The target is a Fermi velocity of 6.55 ×10⁵ m/s ± 0.04 ×10⁵ m/s for PdTe2 (CdI2 type). The pressure is varied and each setting is evaluated with PBE in GPAW. Calculations are available only at the following settings: 0, 1.5, 3 and 6 GPa.

At 3 GPa, the initial calculation yields 6.74 ×10⁵ m/s. This is above the target. A second run at 6 GPa establishes the direction and gives 7.18 ×10⁵ m/s. The linear estimate is 1.7 GPa. The nearest setting, 1.5 GPa, is calculated next and gives 6.54 ×10⁵ m/s. With this result inside the tolerance, the search concludes after three runs.

The following table gives each run described above, in the order in which it was made.

```
pressure (GPa)  mean Fermi velocity (×10⁵ m/s)
3                                         6.74
6                                         7.18
1.5                                       6.54
```